### Shear modulus across crystals of space group C2/m that contain platinum: a search for a target value

Which of 11 crystals of space group C2/m that contain platinum has a shear modulus of 40 GPa, within 1 GPa? We calculate the shear modulus candidate by candidate with PET-MAD-S 1.6 in UPET 0.3.1.

We take the formation energy of each candidate from earlier calculations and collect it in the table below.

```
candidate,formation energy (eV/atom)
Ag2Pt3,0.05
CuAu2Pt3,-0.04
HfTiPt2S8,-0.99
PdPt4,-0.03
Li2PdPt2SN8,0.71
Zr2PtSnS8,-1.10
Hf4CdPt,-0.40
Cs2PdPt2S4,-0.93
Li2Pd2PtSN8,0.78
MgPtSe2,-0.80
ZnPtSe2,-0.40
```

The choice follows a trend seen in earlier results for crystals of space group C2/m that contain platinum. Those with a higher formation energy mostly also have a higher shear modulus. The first candidate is Li2Pd2PtSN8, and its shear modulus comes out as 55 GPa. Too high. Next comes Ag2Pt3, with a lower formation energy of 0.05 eV/atom. We obtain 40 GPa. That is within the tolerance, so the search has found its crystal.